## Finding the right formation energy among crystals of space group Cmmm that contain aluminium

Using SIESTA with PBEsol, we calculate the formation energy of 11 crystals of space group Cmmm that contain aluminium one at a time until one comes within 0.0500 eV/atom of -0.2264 eV/atom.

For reference, the following table lists the volume per atom of each candidate, taken from earlier calculations.

| candidate | volume per atom (Å³) |
|---|---|
| LaAl2Co | 19.8 |
| BaCaAl8 | 21.9 |
| TaAlSe2O2 | 15.4 |
| NbAlSe2O2 | 15.4 |
| LaAl2Ni | 19.9 |
| Al3Ag | 16.3 |
| AlWS4 | 18.6 |
| VAlSe2O2 | 14.4 |
| AlSbSe2O2 | 17.4 |
| La3AlFe2O9 | 11.1 |
| TaAl | 16.4 |

The choice is guided by earlier results for crystals of space group Cmmm that contain aluminium: those whose volume per atom is larger mostly have a formation energy that is higher.

1. First up is VAlSe2O2, which gives -1.4381 eV/atom.
2. Since the result is below the target, the next candidate should have a larger volume per atom. We pick AlWS4 (18.6 Å³), which gives -0.7476 eV/atom.
3. A linear estimate through the two most recent results gives a volume per atom of about 21.8 Å³. Of the candidates still available, BaCaAl8 lies nearest at 21.9 Å³, and its result is -0.2322 eV/atom.

That settles it: this is the crystal the search set out to find.